Finding a target density among crystals of space group R3m

Calculations with rev-vdW-DF2 in VASP 6.6.1, one candidate at a time, should find which of 11 crystals of space group R3m has a density of 5.352 g/cm³ within 0.080 g/cm³.

We start from the mean atomic mass of each candidate, which the table gives:

| candidate | mean atomic mass (u) |
|---|---|
| GaTe | 99 |
| GaB3As2N2 | 35 |
| KScH2F2 | 21 |
| Si4Ge4PbC | 62 |
| InB4As5 | 53 |
| InTlGeI3Cl3 | 98 |
| TiMnSe3 | 68 |
| ZrPbSeC | 97 |
| PbAs2Te2S2 | 97 |
| Mn2AsBr | 66 |
| WTeSe | 130 |

Earlier results for crystals of space group R3m show that those with a higher mean atomic mass mostly have a higher density, and this guides the choice of the next candidate.

For InTlGeI3Cl3, the first candidate, the calculated density is 5.012 g/cm³. The value falls short, so the search moves to a higher mean atomic mass. GaTe, at 99 u, returns 5.342 g/cm³. So the search ends here, with the crystal it looks for.